### WMoS4 (single layer): finding the biaxial strain in its plane that gives the wanted minimum direct gap

Here we look for a biaxial strain in its plane that brings the minimum direct gap of WMoS4 (single layer) to 1.779 eV. The tolerance is 0.010 eV. The runs use PBE in VASP. Keep the available settings in mind. They are -1.5, -0.75, 0, +0.75 and +1.5 %, and nothing in between.

The first run, at +0.75 %, gives 1.637 eV. This is below the target. One point alone shows no direction, so we add a run at -0.75 %. It gives 1.782 eV.

This is close enough to the target of 1.779 eV, and we stop after two runs. To hit exactly 1.779 eV, interpolation between the runs suggests about -0.719 %.